**A screen of crystals of three elements for a chosen minimum direct gap**

Using PBE in GPAW 26.7.0, the minimum direct gap was computed candidate by candidate to find, among 10 crystals of three elements, one at 2.08 eV within 0.07 eV. Prior to these calculations, the structures were relaxed with r2SCAN+D3(BJ).

Each candidate is listed below together with its known mean atomic mass.

| candidate | mean atomic mass (u) |
|---|---|
| WMoS4 (Cm) | 68.01 |
| BSbN2 (R3) | 40.15 |
| MgH2O2 (P-3m1) | 11.66 |
| CdH2O2 (P-3m1) | 29.28 |
| SnSeS (P3m1) | 76.58 |
| Pt4SeS7 (P3m1) | 90.31 |
| W4Se5S3 (Cm) | 102.20 |
| W4SeS7 (Cm) | 86.56 |
| MoSnS4 (P-6m2) | 57.15 |
| Bi2TeSe2 (R-3m) | 140.70 |

The selection relied on a trend observed earlier for crystals of three elements: where the mean atomic mass was higher, the minimum direct gap was mostly smaller. First, 0.72 eV was obtained for Bi2TeSe2. As the result was too low, W4Se5S3 followed, with a lower mean atomic mass of 102.20 u. It gave 1.33 eV. A linear estimate based on the last two results gave a mean atomic mass of about 54.86 u. The candidate MoSnS4, with 57.15 u, was closest and resulted in 1.13 eV. With MoSnS4, the result moved in the wrong direction, which indicated that the mean atomic mass was not all that counted. Further candidates were calculated. To raise the result, we selected CdH2O2, whose mean atomic mass of 29.28 u was lower, and obtained 2.13 eV. This crystal was therefore identified as the one sought, and the search ended after four runs.